Search among crystals that contain mercury for a target elastic constant C13

Sought is a crystal among 11 crystals that contain mercury whose elastic constant C13 is 53 GPa (within 1 GPa). Candidates are calculated one after the other with LDA, using SIESTA.

From earlier calculations, the following values of volume per atom are available for the candidates:

```
candidate	volume per atom (Å³)
MgHgSe2 (P-4m2)	26.888
MgHg2S3 (P3m1)	24.186
Cd2HgSeS2 (P3m1)	25.354
Hg6TeS5 (P31m)	26.192
MgCdHgSe3 (P3m1)	27.180
ZnHgS2 (P6_3mc)	21.947
MgCdHgS3 (P3m1)	23.726
Hg3SeS2 (P3m1)	25.956
HgSnS2 (R-3m)	21.413
AlAgHg2Te4 (I-42m)	31.535
InHgO (P4/mmm)	17.832
```

The candidates were chosen with the help of a trend seen in earlier results for crystals that contain mercury: where the volume per atom is larger, the elastic constant C13 is mostly lower.

First, Hg3SeS2 is tried, giving 55 GPa. Since the value is too high, a larger volume per atom is looked for. MgCdHgSe3 (27.180 Å³) is chosen and gives 42 GPa. Following a straight line through the last two results, a volume per atom of about 26.144 Å³ should fit. Hg6TeS5, with 26.192 Å³, is the nearest remaining and gives 53 GPa. The target of 53 GPa is met by Hg6TeS5, with 53 GPa. Three runs were needed.